This search looked for a crystal among 12 films that contain zinc whose ionisation energy was 5.71 eV to within 0.04 eV. Each candidate was calculated separately with LDA in VASP. Before these calculations, the structures had been relaxed with r2SCAN.

Earlier calculations had already given band gap for every candidate. These values are listed below.

```json
[
  {"candidate": "ZnS(110)", "crystal structure": "zinc blende", "film": "15.4 Å", "band gap (eV)": 2.142},
  {"candidate": "MgZn2Te3(100)", "crystal structure": "Imm2", "film": "10.9 Å", "band gap (eV)": 1.817},
  {"candidate": "ZnSnAsP(010)", "crystal structure": "Cc", "film": "4.1 Å", "band gap (eV)": 0.933},
  {"candidate": "ZnCu2GeSe2S2(010)", "crystal structure": "Pmn2_1", "film": "13.2 Å", "band gap (eV)": 0.584},
  {"candidate": "Zn2TeS(11-20)", "crystal structure": "R3m", "film": "8.1 Å", "band gap (eV)": 1.730},
  {"candidate": "ZnSn2O3(100)", "crystal structure": "C2/m", "film": "8.9 Å", "band gap (eV)": 1.897},
  {"candidate": "ZnHgSe2(11-20)", "crystal structure": "P3m1", "film": "6.2 Å", "band gap (eV)": 1.401},
  {"candidate": "Zn3Se2S(100)", "crystal structure": "Cmc2_1", "film": "17.6 Å", "band gap (eV)": 1.731},
  {"candidate": "Zn2CdSe3(11-20)", "crystal structure": "P3m1", "film": "4.1 Å", "band gap (eV)": 2.095},
  {"candidate": "MgZnTe2(11-20)", "crystal structure": "R3m", "film": "8.8 Å", "band gap (eV)": 1.963},
  {"candidate": "ZnPbSeS(10-10)", "crystal structure": "P6_3mc", "film": "10.2 Å", "band gap (eV)": 1.122},
  {"candidate": "MgZnO2(110)", "crystal structure": "P4/mmm", "film": "8.5 Å", "band gap (eV)": 1.276}
]
```

For films that contain zinc, earlier results indicated that ionisation energy mostly rose with band gap, with a larger band gap giving a higher ionisation energy. Candidates were chosen accordingly.

For the first candidate, ZnSn2O3(100), the calculated ionisation energy was 5.16 eV. The value was too low. The search moved to a larger band gap with ZnS(110) (2.142 eV), which gave 6.23 eV. The last two results, joined by a straight line, suggested a band gap of about 2.023 eV. The next run was therefore for MgZnTe2(11-20), at 1.963 eV, and gave 5.70 eV. This crystal was within the tolerance of the target, and the search ended after three runs.